Goal: find the biaxial strain in the (001) plane that brings the density of GeSnTeSe (Pm) to 6.195 g/cm³ within 0.030 g/cm³, using rev-vdW-DF2 calculations in VASP 6.6.1. I can run the calculation at -3, -1.5, 0, +1.5 and +3 % and at no other setting.

A first calculation at 0 % yields 5.937 g/cm³. The value so far is too low. Since stretching a crystal usually lowers its density, I moved to −3 %, which gave 6.199 g/cm³.

This is close enough to the target of 6.195 g/cm³, and the search ends after two runs. An interpolation between the runs puts the exact value of 6.195 g/cm³ at about −2.95 %.